For Ti2Sn (P6_3/mmc), the question is which pressure gives a lattice parameter a of 4.6339 Å within 0.0060 Å. Each run is a PET-OMat-S calculation in UPET. The answer is limited to the computed settings, which are 0, 2.5, 5, 7.5 and 10 GPa.

The search begins at 5 GPa with a result of 4.6913 Å. So far the value is too high. It is known that pressure usually shortens the lattice parameters. Accordingly 10 GPa is tried next and yields 4.6374 Å. The result lies within the tolerance, and the search stops here.